Target: a mean nearest-neighbour distance of 2.417 Å ± 0.001 Å for SiGe (zinc blende), by adjusting the strain along [001] under uniaxial stress. Calculations: r2SCAN, the unnamed code. Only the settings 0, +1.2, +2.4 and +3.6 % are available for runs.

The search begins at 0 %, with a result of 2.401 Å.

So far the result is too low. It is known that stretching a crystal usually moves its atoms apart, so +2.4 % is the next setting to try. It gives 2.411 Å.

A straight line through the last two runs reaches the target at about +3.8 %. The nearest available setting is +3.6 %, which gives 2.417 Å.

With 2.417 Å at +3.6 %, the target of 2.417 Å is reached after three runs.